For AlN (wurtzite), the share of Al replaced by Ga was sought at which the Debye temperature equalled 647 K to within 10 K. The Debye temperature was calculated with PBEsol using the unnamed plane-wave code. Only the settings 0, 33.3, 66.7, 83.3 and 100 % were accessible to the calculations.

At 100 %, the initial calculation yielded 616 K. Since the first run already lay at an end of the range and fell below the target, the remaining choices lay on a single side. The search moved to 66.7 %, where the result was 684 K. A linear estimate put the target at approximately 85 %. The closest setting that could be used was 83.3 %, where the result was 648 K. This value satisfied the tolerance set for the target, and the search finished after three runs in total.